## Screening crystals that contain hydrogen for a chosen density

The question is which of 12 crystals that contain hydrogen has a density of 4.9 g/cm³ within 0.3 g/cm³. To answer it, we calculate the density with PBE in the unnamed code, taking the candidates one by one.

For each candidate the mean atomic mass is already known, as the following table shows.

| candidate | mean atomic mass (u) |
|---|---|
| PtH (NiAs type) | 98 |
| Ga2H (rutile) | 47 |
| H6C3NO (P-1) | 7 |
| GeBiH3 (I4/mcm) | 57 |
| TiH6 (Pm-3m) | 8 |
| SnH (P-3m1) | 60 |
| MoPbH3 (cubic perovskite) | 61 |
| NbH2 (fluorite) | 32 |
| Ga8H (I4/mmm) | 62 |
| Mo3H (R-3m) | 72 |
| NbH3 (P6_3/m) | 24 |
| AsHF (Pmmm) | 32 |

Within crystals that contain hydrogen, earlier results show that a higher density is mostly found together with a higher mean atomic mass, and we let this guide the choice.

The search opens with MoPbH3, whose calculated density is 9.4 g/cm³. As the last result is too high, we pick NbH2, whose mean atomic mass of 32 u is lower, and find 6.7 g/cm³. The straight line through the two most recent results reaches the target at a mean atomic mass of about 13 u. Choosing the nearest remaining crystal, TiH6 with 8 u, we find 2.6 g/cm³. A straight line through the last two results puts the target at a mean atomic mass of about 21 u. Of the crystals left, NbH3 comes nearest, with 24 u, and it gives 5.1 g/cm³. Since this is within the tolerance of the target, this crystal is the one we were looking for.